Selecting a crystal by Debye temperature from crystals of space group C2/m

Which of 11 crystals of space group C2/m has a Debye temperature of 502 K, within 10 K? We calculate the Debye temperature for one candidate at a time with MACE-MPA-0 in MACE 0.3.16.

From earlier calculations, the volume per atom of every candidate is already known:

| candidate | volume per atom (Å³) |
|---|---|
| CoPt | 13.48 |
| Ca4CSI2 | 26.80 |
| CsRbCa2Y2Te6 | 40.71 |
| Sc2Ga2SiO8 | 11.88 |
| ZrAl5C6 | 10.60 |
| HfTi2SiO8 | 10.39 |
| Mo6C5 | 11.44 |
| Co3Pt2Si10 | 14.28 |
| Hf5C2N3 | 11.90 |
| ZrMo2N3 | 11.22 |
| Ta4VCr2N7 | 9.90 |

The search draws on earlier results for crystals of space group C2/m, which show that a larger volume per atom mostly comes with a lower Debye temperature.

1. A calculation on ZrAl5C6 opens the search and returns 547 K.
2. The result lies above the target. We move to a larger volume per atom and take CoPt (13.48 Å³), which yields 328 K.
3. Joining the last two results by a straight line gives a volume per atom of roughly 11.19 Å³. We take ZrMo2N3 (11.22 Å³), the nearest candidate left, and obtain 446 K.

The search closes without a result after three runs. To reach 502 K, the crystal needs volume per atom between 10.60 Å³ and 11.22 Å³, according to the results so far and the search rule. The untried candidates all fall outside that range. Of the computed crystals, ZrAl5C6 gives the closest value, 547 K.